## The elastic constant C11 of crystals with the half-Heusler structure and the search for a wanted value

The aim of this search is to find which of 11 crystals with the half-Heusler structure has an elastic constant C11 of 78.4 GPa, within 8.0 GPa. The elastic constant C11 is calculated with vdW-DF-cx in SIESTA 5.4.2 for one candidate at a time.

The following table collects the formation energy of every candidate, taken from earlier calculations.

```
candidate	formation energy (eV/atom)
CaMgGe	-0.5568
LiMgAl	0.2384
LiMgCd	0.1332
BaMgGe	-0.4442
ScPdP	-1.0693
SrMgGe	-0.5127
ScPdAs	-1.0475
LiMgSb	-0.3743
HfNiSi	-0.8215
HfPtSi	-0.9998
HfNiGe	-0.7553
```

For crystals with the half-Heusler structure, it is known from earlier results that the formation energy and the elastic constant C11 mostly move in opposite directions: those with a higher formation energy tend to have a lower elastic constant C11. This served as a guide in choosing.

1. As a starting point, HfPtSi is calculated, giving an elastic constant C11 of 251.9 GPa.
2. As this is above the target, the next candidate is LiMgSb, whose formation energy of −0.3743 eV/atom is higher. Its calculation yields 51.7 GPa.
3. The last two results define a straight line that reaches the target at a formation energy of about −0.4577 eV/atom. Of the candidates not yet calculated, BaMgGe (−0.4442 eV/atom) is closest, and its result is 72.1 GPa.

Since this lies within the tolerance, the crystal in question is the one sought, and the search stops after three runs.